# Adjusting biaxial strain in the (001) plane to reach a target in-plane stress in Li2S (antifluorite)

At which biaxial strain in the (001) plane does Li2S (antifluorite) have an in-plane stress of 0.812 GPa, to within 0.200 GPa? Calculations with PBEsol in Quantum ESPRESSO are used to answer this. Runs are possible only at the following settings: -2, -1, +1 and +2 %.

Starting at -2 %, the calculation gives -2.040 GPa.

At present the value is too low. Physics tells us that more stretching needs more tensile stress, so -1 % comes next. Its result is -0.989 GPa.

The linear estimate through the last two points is about +0.7 %. At +1 %, the nearest setting available, the result is 0.945 GPa.

This lies within the tolerance, so the search ends here.

Listed here, in the order they were made, are all the runs covered in this report.

\begin{tabular}{lr}
\hline
strain (\%) & in-plane stress (GPa) \\
\hline
-2 & -2.040 \\
-1 & -0.989 \\
1 & 0.945 \\
\hline
\end{tabular}